A search among crystals that contain boron for a given effective electron mass

To find a crystal among 12 crystals that contain boron whose effective electron mass equals 0.416 mₑ within 0.010 mₑ, we calculated the effective electron mass candidate by candidate using LDA in VASP 6.6.1.

Earlier calculations provide the band gap for each candidate, and these values are collected in the following table.

| candidate | structure | band gap (eV) |
|---|---|---|
| GaInBN3 | P3m1 | 0.92 |
| La2GaBO6 | Fm-3m | 3.27 |
| B2SeC | I-42d | 0.58 |
| GaBN2 | P-62m | 2.10 |
| AlGaBN3 | P3m1 | 2.87 |
| GaB2PN2 | P3m1 | 0.56 |
| Al2In3BAs6 | Cm | 0.33 |
| YScB2O6 | R-3 | 4.58 |
| Al3BP4 | R3m | 0.98 |
| GaB2PN2 | I-4m2 | 0.80 |
| Y6InBN8 | C2/m | 0.50 |
| Cs2Zn2B2As3PO16 | P1 | 3.78 |

Earlier results for crystals that contain boron link a larger band gap to a larger effective electron mass in most cases, and this tendency served as a guide in choosing among them. For the first candidate, GaInBN3, we obtain an effective electron mass of 0.211 mₑ. The value falls short of the target, and we therefore selected GaBN2, whose band gap of 2.10 eV is larger. Its calculation gives 0.351 mₑ. Going by a linear estimate through the last two results, the target lies at a band gap near 2.65 eV. Among the remaining crystals, AlGaBN3 is closest with 2.87 eV, and it gives 0.403 mₑ. A straight line through the last two results puts the target at a band gap of about 3.06 eV. Of those left, La2GaBO6 comes nearest (3.27 eV), and it gives 0.416 mₑ. With agreement within the tolerance, this crystal is the one sought, found after four runs.